Adjusting thickness of a film with (101) faces to reach a target density of states near the Fermi level in Ti2Pd (I4/mmm)

For Ti2Pd (I4/mmm), the thickness of a film with (101) faces is varied until the density of states near the Fermi level comes to 1.11 states/eV per atom within 0.02 states/eV per atom, with each run calculated by AM05 in SIESTA 5.4.2. Relaxation of the structures had been done with r2SCAN before this step. At present, the calculations can be carried out at 5.9, 8.8, 11.8 and 14.7 Å only.

A first run at 5.9 Å comes out at 1.35 states/eV per atom.

Starting from an end setting gave a result that is too high. The search therefore proceeds in the one direction left open, to 11.8 Å, where the result is 1.02 states/eV per atom.

With the target between the values at 5.9 Å and 11.8 Å, a run at 8.8 Å follows, giving 1.12 states/eV per atom.

That is close enough to 1.11 states/eV per atom, and the search stops after three runs.